Our target is a mean nearest-neighbour distance of 2.5296 Å for Al7NiPt2Ru4 (P4mm), with a tolerance of 0.0020 Å. The quantity to vary is the pressure. Calculations are done with r2SCAN in GPAW. Runs are possible only at the settings 0, 4, 8 and 12 GPa.

At 12 GPa, the calculation gives 2.5169 Å. The value so far is too low. We know that pressure usually brings the atoms closer together. This tells us which side to search. The next setting is 8 GPa, and it gives 2.5296 Å. The tolerance is met. The search took two runs.